Locating the pressure at which TaC (rock salt) attains a given maximum zone-centre phonon frequency without LO shift

The pressure at which the maximum zone-centre phonon frequency without LO shift of TaC (rock salt) attains 586 cm⁻¹, within 3 cm⁻¹, was located by means of PBEsol calculations in the unnamed code. Runs are available at 0, 5, 10 and 15 GPa and at no other settings.

An initial calculation at 5 GPa returned 578 cm⁻¹. With the value too low and only one run available, the direction was uncertain, so a second calculation was carried out at 0 GPa. It gave 563 cm⁻¹. A straight line through the last two points reaches the target at about 7.7 GPa. The nearest available setting is 10 GPa, which gave 593 cm⁻¹. Although the target of 586 cm⁻¹ is bracketed by the results for 5 GPa and 10 GPa, two neighbouring settings, neither lies within the tolerance, so the search stops without a match. The closest result is 593 cm⁻¹, obtained with 10 GPa. Interpolating linearly, the target would be reached at roughly 7.7 GPa.